Which of the 10 films that contain aluminium has a minimum direct gap of 1.049 eV? A result within 0.070 eV is accepted, and the minimum direct gap is obtained for each candidate separately from r2SCAN calculations in VASP. The mean nearest-neighbour distance of each candidate is known from earlier calculations and is listed in the table below.

```
candidate	crystal structure	film	mean nearest-neighbour distance (Å)
AlCuS2(110)	I-42d	7.4 Å	2.2145
Al3GaIn2As3P3(010)	Cm	6.1 Å	2.3929
AlGeP(11-20)	P3m1	3.9 Å	2.3096
Ga3AlAs4(11-20)	P3m1	10.0 Å	2.4308
GaAlSb2(010)	Pmc2_1	7.5 Å	2.6295
Al2GaIn2P5(11-20)	R3m	4.0 Å	2.3291
Al5SbAs2P2(010)	Imm2	4.0 Å	2.3632
AlInSbP(11-20)	R3m	6.5 Å	2.4658
AlBN2(010)	Cm	5.3 Å	1.5230
TaAlO4(100)	C2/m	11.6 Å	1.8597
```

Among films that contain aluminium, a larger mean nearest-neighbour distance has mostly been found to go with a smaller minimum direct gap. The choice of candidates is guided accordingly.

The first candidate is TaAlO4(100), and its minimum direct gap is found to be 4.442 eV.

As the result is too high, GaAlSb2(010) is taken next, its mean nearest-neighbour distance of 2.6295 Å being larger. The calculation gives 1.082 eV.

The crystal sought has thus been found, after two runs.